### InSe (R3m): band gap against biaxial strain in the (10-10) plane

Which biaxial strain in the (10-10) plane brings the band gap of InSe (R3m) to 1.011 eV? We accept results within 0.009 eV. Each run is done with GPAW at the GLLB-SC level. All calculations start from structures relaxed with HSE06+D3. Only the settings -2.4, -1.2, 0, +1.2 and +2.4 % are available for runs.

Starting point: 0 %. This gives 1.117 eV. The result lies above the target. A second run at -1.2 % should show the direction. It gives 1.059 eV. From a linear estimate, the target lies at about -2.2 %. We pick -2.4 %, the nearest available setting, and get 1.007 eV. This matches 1.011 eV within the tolerance. No further runs are needed.